**The electron affinity of sheets that contain tin: a screening study**

Which of 11 sheets that contain tin has an electron affinity of 4.1 eV, within 0.1 eV? We calculate the electron affinity with HSE06@PBE in GPAW, one candidate at a time. All calculations start from structures previously relaxed with r2SCAN+D3(BJ). Earlier calculations provide the band gap of all candidates, listed here.

```
candidate          form  band gap (eV)
ZrSn2S6    single layer          1.941
HfSn2S6    single layer          1.939
GeSnS4     single layer          2.411
ZrSn3S8    single layer          1.806
PtSnS4     single layer          2.057
HfSn3S8    single layer          1.854
SnO            3 layers          2.527
SnO2       single layer          4.423
SnH4N2F2       2 layers          4.813
Hf2SnS6        2 layers          1.860
GeSn3Se8       2 layers          0.967
```

We can use a trend from earlier results for sheets that contain tin: those with a larger band gap mostly show a smaller electron affinity.

The first candidate is ZrSn3S8, and its electron affinity comes out as 5.4 eV.

The value is too high. SnO, whose band gap is larger at 2.527 eV, comes next and gives 3.1 eV.

From a straight line through the two most recent results, the target corresponds to a band gap of about 2.214 eV. The closest remaining crystal is PtSnS4 (2.057 eV), with a result of 4.6 eV.

We next take GeSnS4, whose band gap of 2.411 eV is closest to the linear estimate of 2.214 eV from the last two results. It gives 4.1 eV.

The result is within the tolerance, so this is the crystal we were looking for.